The task is to find, among 10 crystals of space group I-4, a crystal whose band gap is 3.98 eV to within 0.10 eV. I run r2SCAN calculations in the unnamed code for one candidate after another. I start from the mean nearest-neighbour distance of each candidate, known from earlier calculations:

<table>
<tr><th>candidate</th><th>mean nearest-neighbour distance (Å)</th></tr>
<tr><td>AlGaAg2Se4</td><td>2.467</td></tr>
<tr><td>Mg2SiGeN4</td><td>1.851</td></tr>
<tr><td>Al5AsN4</td><td>1.954</td></tr>
<tr><td>CsAs4F13</td><td>1.864</td></tr>
<tr><td>NbPS4</td><td>2.160</td></tr>
<tr><td>Mg2SiGeP4</td><td>2.335</td></tr>
<tr><td>SnSiO4</td><td>1.675</td></tr>
<tr><td>MgZnSiGeP4</td><td>2.317</td></tr>
<tr><td>MgCdPb2P4</td><td>2.568</td></tr>
<tr><td>Be2SiSnP4</td><td>2.230</td></tr>
</table>

I choose the next candidate using a trend from earlier results: in crystals of space group I-4, a larger mean nearest-neighbour distance mostly comes with a smaller band gap.

1. I begin the search with MgCdPb2P4 and obtain a band gap of 0.31 eV.
2. That is too low, so I turn to a crystal with a smaller mean nearest-neighbour distance: Al5AsN4, whose mean nearest-neighbour distance is 1.954 Å. It gives 2.38 eV.
3. The value falls short of the target, so I move to SnSiO4, whose mean nearest-neighbour distance of 1.675 Å is smaller. The calculation gives 3.97 eV.

This is the crystal I was looking for, so the search ends here.